Among 14 crystals of space group R3m that contain nitrogen, the search looks for one whose mean nearest-neighbour distance comes to 2.040 Å, give or take 0.020 Å, calculating candidates one by one with PBE in the unnamed code. For every candidate, the mean atomic mass is known in advance and given in the following table.

```
candidate   mean atomic mass (u)
GaInN2                      53.1
In2AsN                      79.6
B4P3N                       18.8
YSc2AlN4                    32.7
YSc5In2N8                   41.0
Ga2In3N5                    55.4
YSc2Ga2N5                   38.8
K3AgH2N2                    31.9
ZnGeN2                      41.5
Al2PN                       24.7
AlGa7As6N2                  62.0
Ga2PN                       46.1
Al2Ga2AsN3                  38.8
ZrHf3CN3                    85.1
```

For crystals of space group R3m that contain nitrogen, previous calculations show that those with a higher mean atomic mass usually also have a larger mean nearest-neighbour distance, and the search makes use of this trend. To start with, GaInN2 is calculated and gives 2.016 Å. The result falls short, which calls for a crystal with a higher mean atomic mass. The choice falls on AlGa7As6N2, at 62.0 u, and the calculation gives 2.286 Å. Joining the last two results with a straight line points to a mean atomic mass of about 53.9 u. Among those still untried, Ga2In3N5 (55.4 u) is nearest, and its result is 2.048 Å. That is within the tolerance, so this crystal is the one the search was looking for, found after three runs.